The task: find the biaxial strain in the (0001) plane that gives AlBAs2 (R3m) a mean nearest-neighbour distance of 2.196 Å, within 0.001 Å. We calculate with PBE in CP2K 2026.2. We can run the calculation only at -2.25, -1.5, -0.75 and 0 %.

The search starts at 0 %, with a result of 2.202 Å. Here stretching a crystal usually moves its atoms apart. Our result is too high, so −1.5 % is the sensible next step. It yields 2.190 Å. We draw a straight line through the last two results. It hits the target near −0.75 %. We run at −0.75 %, the closest setting, and get 2.196 Å. We are within the tolerance now, and the search stops after three runs.